Which of 10 crystals of three elements has a maximum zone-centre phonon frequency without LO shift of 225.55 cm⁻¹, within 20.00 cm⁻¹? The maximum zone-centre phonon frequency without LO shift was calculated with PET-OMAD-S in UPET, one candidate at a time.

The table lists the volume per atom of the candidates, as obtained in earlier calculations.

```
candidate          volume per atom (Å³)
Zn6TeS5 (Cm)                     20.566
CsAg4Se3 (P4/mmm)                24.391
Ba2HfSe4 (I4/mmm)                30.232
Zr2Nb4C3 (C2/m)                  14.697
ZnRu2Si (P4/mmm)                 12.694
GaIn3Se4 (I422)                  25.335
PtRhPb4 (I422)                   22.399
Y2TlP3 (P-6m2)                   22.711
Au3Bi2Sb (P3m1)                  26.425
TaSiC2 (R3m)                     12.198
```

Earlier data on crystals of three elements point the way here. Those with a larger volume per atom mostly show a lower maximum zone-centre phonon frequency without LO shift.

The first candidate is Au3Bi2Sb, whose maximum zone-centre phonon frequency without LO shift comes out at 181.34 cm⁻¹. Since the value is too low, the next candidate should have a smaller volume per atom. That is GaIn3Se4, at 25.335 Å³, and it yields 231.83 cm⁻¹. The search is finished: this is the crystal that was sought, found after two runs.